For TaNbRu2 (P4/mmm), a volume per atom of 15.643 Å³ is wanted, within 0.020 Å³. The biaxial strain in the (001) plane that gives it is found from PBEsol calculations in GPAW 26.7.0. The runs are limited to -1.6, -0.8, 0, +0.8 and +1.6 %.

The first run is made at 0 %. It gives 15.552 Å³. The present value is too low. The side to search is set by a known relation: stretching a crystal usually gives it more volume. Accordingly +0.8 % is used. It yields 15.645 Å³.

The result is close enough to 15.643 Å³, and the search is complete. If the runs are interpolated, 15.643 Å³ is reached at about +0.783 %.